Suppose we need Ga5InN6 (Cm) with a lattice parameter c of 7.7703 Å, within 0.0090 Å. Which share of Ga replaced by Al achieves this? Calculations with MACE-MPA-0 in MACE 0.3.16 will tell. Calculations are available only at the following settings: 0, 40, 60, 80 and 100 %.

To start, we try 80 %, which gives 7.6178 Å. Because the result is too low and one run gives no direction, we add a run at 40 %, which yields 7.6931 Å. Continuing in the same direction to 0 % gives 7.7724 Å. Here the result meets the target within the tolerance, and the search is complete after three runs. Between the runs, an interpolation puts exactly 7.7703 Å at roughly 1.1 %.